For Co2Ir (CdI2 type) we ask which biaxial strain in the (0001) plane gives a mean nearest-neighbour distance of 2.5543 Å within 0.0010 Å. The answer comes from a series of SevenNet-l3i5 calculations carried out in SevenNet. Keep in mind that runs are possible only at -1, 0, +1 and +2 %.

The first run, at +2 %, gives 2.5578 Å.

So far the result is too high. We know that stretching a crystal usually moves its atoms apart, and this tells us which side to move to. The next setting is +1 %, and it gives 2.5542 Å. This matches the target of 2.5543 Å within the tolerance, so the search stops after two runs.